Among 12 crystals of four elements, a crystal with an effective electron mass of 0.40 mₑ within 0.06 mₑ is sought. The candidates are calculated one after another with PBEsol in Quantum ESPRESSO 7.5. Values of the band gap are available from earlier calculations for all candidates and are collected in the table below.

| candidate | structure | band gap (eV) |
|---|---|---|
| ZrTiMn2O6 | R3 | 1.4 |
| BaCuSeF | P4/nmm | 1.3 |
| HfTiPb2O6 | Fm-3m | 2.4 |
| LaSc5GaN7 | Cm | 0.4 |
| SrCaSn2O6 | P4/mmm | 1.5 |
| HfSi3PbO9 | P-6c2 | 3.7 |
| Al3GaIn8P12 | P1 | 1.1 |
| Sr2HfTiO6 | C2/m | 2.7 |
| Y2Sc3In2N7 | R3m | 0.8 |
| HfTiPb2O6 | R3m | 2.6 |
| MgZn3TeS3 | P3m1 | 0.3 |
| Al2InSb2As | I-4m2 | 0.4 |

For crystals of four elements, it is known from earlier results that the effective electron mass is mostly larger where the band gap is larger. This relation served as a guide in the search. For MgZn3TeS3, the first crystal calculated, the effective electron mass comes out as 0.15 mₑ. To raise the result, a crystal with a larger band gap is selected: Y2Sc3In2N7 (0.8 eV). Its calculation yields 0.43 mₑ. This crystal is therefore the one that was sought, and the search was concluded after two runs.